### Finding a target minimum direct gap among crystals that contain gallium

Which of 11 crystals that contain gallium has a minimum direct gap of 0.808 eV, within 0.100 eV? The minimum direct gap is calculated for one candidate at a time with PBEsol in CP2K. Candidates and their mean nearest-neighbour distance, from prior calculations:

```
candidate,structure,mean nearest-neighbour distance (Å)
Ga2AsP,P-4m2,2.40
Al2GaInP4,R3m,2.39
Al4GaInN6,Cm,1.92
Al2GaInAs3P,Amm2,2.47
ScGaO3,R3c,1.97
GaIn3O6,Cm,2.03
LaScGa2O6,P4/mmm,2.05
LaGaO3,R-3c,2.07
ScGaO3,R32,2.00
Al2Ga3InP6,Cm,2.38
ScGa3O6,Cm,1.93
```

Trend from earlier results, limited to crystals that contain gallium: larger mean nearest-neighbour distance, mostly smaller minimum direct gap. Candidates are picked accordingly. For Al2GaInAs3P, the first candidate, the minimum direct gap comes out as 0.312 eV. Since the value is below the target, a candidate with a smaller mean nearest-neighbour distance follows: Al2Ga3InP6, at 2.38 Å. Result: 1.216 eV. From the last two points, a linear estimate points to a mean nearest-neighbour distance of roughly 2.42 Å. Ga2AsP, with 2.40 Å, is the nearest candidate left. Its result is 0.843 eV. With 0.843 eV, Ga2AsP meets the target after three runs.